This search aims to identify, among 12 crystals of space group P-4m2, one whose effective electron mass equals 0.25 mₑ within 0.01 mₑ. The effective electron mass of each candidate is computed individually with HSE06 in VASP. For each candidate, the band gap has already been calculated. The values are as follows.

```
candidate,band gap (eV)
Mg2SeS,3.84
Be4Te3Se,2.60
Al3CuAs2Te2,1.62
Al3CuAs2Se2,2.08
Zn3HgSe4,1.47
HgPbS2,1.22
Zn2SeS,2.70
Si3SnO8,5.58
MgZn3Se4,2.60
GaBN2,4.41
AlAgTe2,1.45
SiSn3O8,4.12
```

Among crystals of space group P-4m2, earlier results indicate that a larger band gap mostly goes with a larger effective electron mass. The search uses this as a guide.

Beginning with SiSn3O8, the calculation yields an effective electron mass of 0.40 mₑ. Since the value exceeds the target, the next candidate should have a smaller band gap. The calculation for Zn2SeS, whose band gap is 2.70 eV, gives 0.17 mₑ. The result lies below the target. Moving to a larger band gap, the next candidate is Mg2SeS (3.84 eV), which gives 0.25 mₑ. This crystal is therefore the one sought, and the search ends here.